Target: surface energy of CoNi2Si6 (Immm) equal to 1.724 J/m² within 0.008 J/m², varying thickness of a film with (001) faces. Method PBEsol, code VASP 6.6.1. There are no runs outside 5.7, 11.4, 17 and 22.7 Å, so intermediate settings cannot be checked.

Starting at 11.4 Å gives 1.578 J/m². The value is below target. To find the direction, a second run at 17 Å gives 1.575 J/m².

Reversing direction to 5.7 Å gives 1.722 J/m². The target was 1.724 J/m², and this result is within the tolerance, which ends the search.